### The pressure at which InAlN2 (P-4m2) reaches the wanted minimum direct gap

The aim was a minimum direct gap of 2.15 eV for InAlN2 (P-4m2), within 0.01 eV, by adjusting the pressure. All runs were G0W0@PBE calculations in VASP 6.6.1. I should mention that the crystal structures were relaxed beforehand with PBEsol, not with the method used here. I should mention that I'm limited to 0, 1.5, 3 and 6 GPa, and runs at any other setting aren't possible.

The first run, at 0 GPa, gave 2.09 eV. The first run used a setting at one end of the range, and its result was too low. That leaves only the settings on one side, so I tried 1.5 GPa next, which gave 2.15 eV. That falls within the tolerance, so no further runs were needed.